## Which biaxial strain in the (10-10) plane brings the band gap of AlInO3 (P6_3/mmc) to a set value?

The task is to find the biaxial strain in the (10-10) plane at which AlInO3 (P6_3/mmc) has a band gap of 2.39 eV, within 0.01 eV. Calculations with LDA in VASP provide the answer. Only the settings -1, 0, +1 and +2 % are available for runs.

The search begins at 0 %, which gives 2.47 eV.
Too high, and with only one point you cannot tell the direction. The next run, at −1 %, gives 2.52 eV.
From a linear estimate, the target lies at about +1.6 %. You run the nearest setting, +2 %, which gives 2.31 eV.
Drawing a straight line through the last two results puts the target near +0.9 %. The run at +1 %, the nearest setting, gives 2.39 eV.
This lies within the tolerance, so the search stops.